Among 11 crystals that contain fluorine, we search for one with a minimum direct gap of 6.09 eV, within 0.20 eV. Candidates are calculated one at a time with r2SCAN+D3(BJ) in VASP 6.6.1.

The formation energy of each candidate is known from earlier calculations:

| candidate | structure | formation energy (eV/atom) |
|---|---|---|
| H7C14N2F | P-1 | -0.043 |
| MgAu2F12 | P-4m2 | -1.429 |
| BaPbF4 | P4/nmm | -3.381 |
| K2CdI2F2 | P4/mmm | -2.135 |
| PH2C8SF3 | P-1 | -0.339 |
| TiP2O6F2 | P-3m1 | -2.846 |
| AuBiF4 | Cmmm | -1.667 |
| AlAuF4 | Cmmm | -2.591 |
| SnH4N2F2 | C2/m | -1.119 |
| ZrF4 | Ccce | -3.998 |
| C5F4 | P2_1/c | -0.820 |

The choice is guided by earlier results for crystals that contain fluorine: where the formation energy is higher, the minimum direct gap is mostly smaller.

We start with BaPbF4, which gives 4.63 eV. The result is too low. Next is ZrF4, whose formation energy is lower (-3.998 eV/atom), giving 6.22 eV. This lies within tolerance, so this crystal is the one sought.